Suppose we need an effective electron mass of 0.39 mₑ, within 0.03 mₑ, and have 10 crystals that contain magnesium to choose from. Using WC in SIESTA, we calculate the effective electron mass of one candidate after another. The crystal structures were relaxed beforehand with another method, PBE. We start from the minimum direct gap values of the candidates, which come from earlier calculations:

```
candidate   structure  minimum direct gap (eV)
MgZn7O8            Pm                      1.1
Mg2HfTiO6       Fm-3m                      1.2
Mg6ZnO7          R-3m                      3.3
MgTi2ZnO6          R3                      3.3
MgZnAl4O8       F-43m                      4.3
MgCd2Te2Se       P3m1                      0.8
MgCdC2O6          R-3                      4.2
Mg6ZnS7          R-3m                      2.3
MgZnCd2Se4        I-4                      1.1
Mg2ZnCdO4        P4mm                      1.7
```

We can use a trend from earlier results: in crystals that contain magnesium, a larger minimum direct gap usually comes with a larger effective electron mass.

The calculation for MgCdC2O6, the first candidate, gives 0.87 mₑ. Since the value is too high, the next candidate has a smaller minimum direct gap: Mg6ZnO7 with 3.3 eV, giving 0.39 mₑ. That matches 0.39 mₑ closely enough, and we have found our crystal.